### Picking a crystal by its mean nearest-neighbour distance among crystals of space group I-4m2 that contain antimony

So we have 11 crystals of space group I-4m2 that contain antimony to pick from. Target mean nearest-neighbour distance: 2.7563 Å, tolerance 0.0100 Å. Calculations are PET-MAD-S 1.6 in UPET 0.3.1, one crystal at a time.

Here's the mean atomic mass of each candidate. That part is known already.

| candidate | mean atomic mass (u) |
|---|---|
| In3SbAs2 | 102.68 |
| GeSb2Te4 | 118.08 |
| Ga3Sb2As | 87.94 |
| Al3Sb2As | 66.56 |
| In5Sb4As | 113.61 |
| Ga5Sb2As3 | 81.69 |
| In2CuSbS2 | 79.84 |
| Al5Sb3As2 | 65.00 |
| Ga2InSb2P | 88.13 |
| Al2InSb2As | 81.20 |
| LiTa2SbN4 | 68.33 |

Here is a useful trend. Among crystals of space group I-4m2 that contain antimony, when the mean atomic mass is higher, the mean nearest-neighbour distance is mostly larger too. Earlier results show this. We follow it.

For Ga3Sb2As, the mean nearest-neighbour distance is 2.5730 Å. That's our starting point.

Too low. So next we want a higher mean atomic mass. That's In3SbAs2, at 102.68 u. It gives 2.6833 Å.

The straight line through the last two results hits the target near 112.44 u in mean atomic mass. Of the crystals left, In5Sb4As is nearest, with 113.61 u. It comes out at 2.7800 Å.

So the search ends without a match. From what we have seen, and from the rule we used, the right crystal would have its mean atomic mass between 102.68 u and 113.61 u. No remaining candidate has that. The closest was In5Sb4As, with 2.7800 Å.